# Tuning the in-plane stress of Ti2TeSe2S (P3m1) by biaxial strain in the (0001) plane

I now ask what biaxial strain in the (0001) plane brings the in-plane stress of Ti2TeSe2S (P3m1) to 1.84 GPa, allowing a tolerance of 0.40 GPa. To find out, I carried out a series of rev-vdW-DF2 calculations in Quantum ESPRESSO. Calculations are available only at the following settings: -3, -1.5, +1.5 and +3 %.

The run at -3 %, with which I began, gives -4.03 GPa.

The search has so far produced a value that is too low. As more stretching needs more tensile stress, the setting to try next is -1.5 %. Its result is -1.85 GPa.

Drawing a straight line through the two most recent points, I expect the target at about +1.0 %. The nearest setting I can use is +1.5 %, giving 1.78 GPa.

This meets the target of 1.84 GPa within the tolerance, which concludes the search.